## Finding the pressure that gives Al2O3 (C2/m) a desired density

This section seeks the pressure at which Al2O3 (C2/m) attains a density of 3.63 g/cm³, to within 0.01 g/cm³, using PBEsol as implemented in SIESTA 5.4.2. Calculations are available only at 0, 2.5, 5 and 7.5 GPa, so the answer can be given only in terms of these settings.

The first run, at 5 GPa, gives 3.67 g/cm³.

The value obtained so far is too high, and since pressure raises the density, the next run was placed at 0 GPa, which gave 3.58 g/cm³.

From a straight line through the last two results, the target should be reached at about 2.8 GPa, and the run at the nearest available setting, 2.5 GPa, yields 3.62 g/cm³.

With this value inside the tolerance, the search is complete, having taken three runs in total.